We look among 8 crystals of space group Fmm2 for one with a lattice parameter a of 8.13 Å, within 0.04 Å. The candidates are calculated one after the other with PBEsol, using the unnamed code.

The mean atomic mass is already known for every candidate and is listed in the table below.

| candidate | mean atomic mass (u) |
|---|---|
| Ca2V2S3O3 | 32.62 |
| Ca2Hf2S3O3 | 58.13 |
| Ca2Ti2S3O3 | 32.01 |
| Ca2Ti2SO5 | 28.79 |
| Ca2Ti2S5O | 35.22 |
| CuAg6Pd5Sn4 | 107.36 |
| Ba2CaTi4PbO12 | 45.27 |
| Ca2Zr2S3O3 | 40.68 |

Within crystals of space group Fmm2, earlier calculations suggest that a higher mean atomic mass usually comes with a larger lattice parameter a. That tendency guides which candidate is tried next. The search begins with Ca2Hf2S3O3, for which the calculation gives 8.71 Å. The result is above the target. We therefore move to a lower mean atomic mass and take Ca2Ti2S5O (35.22 u), which gives 8.30 Å. That is too high, so the next candidate is a crystal with a lower mean atomic mass: Ca2Ti2S3O3, whose mean atomic mass is 32.01 u. It gives 8.16 Å. That matches the target, 8.13 Å, and the search ends here.